# Tuning the lattice parameter a of InCuO2 (R-3m) by share of In replaced by Sc

For InCuO2 (R-3m), we look for the share of In replaced by Sc that gives a lattice parameter a of 3.2566 Å within 0.0050 Å, using MACE-MPA-0 calculations in MACE. The setup permits runs at 0, 33.3, 66.7 and 100 %. No intermediate or further settings enter the calculation.

We begin with a run at 0 %. It gives 3.3655 Å. An extreme setting opens the search, and its result exceeds the target. The remaining candidates therefore all lie on one side. The protocol now runs 33.3 % and records 3.3339 Å.

The direction is right and the step too small. We run next at 100 %, which yields 3.2593 Å. The value falls within the tolerance. We stop the search.